InB7P8 (Pmm2) and pressure: a step-by-step search for a wanted density

In this example we want to find the pressure at which the density of InB7P8 (Pmm2) comes to 2.725 g/cm³, within 0.030 g/cm³. We answer this with calculations using r2SCAN+D3(BJ) in VASP. Only 0, 1.5, 3 and 6 GPa are available as settings for the runs, and any answer must be chosen from among them.

At 0 GPa, the starting point of the search, the result is 2.652 g/cm³. With a value that is too low, we can use what physics tells us to pick the next setting. In this case pressure raises the density, which points toward 1.5 GPa, and that setting gives 2.778 g/cm³. Here the search ends without a match. The settings 0 GPa and 1.5 GPa sit next to each other, and the target 2.725 g/cm³ falls between their results, but both miss it by more than the tolerance allows. The nearest is 1.5 GPa, which gives 2.778 g/cm³, and drawing a straight line between the two results suggests the target would be met at about 0.9 GPa.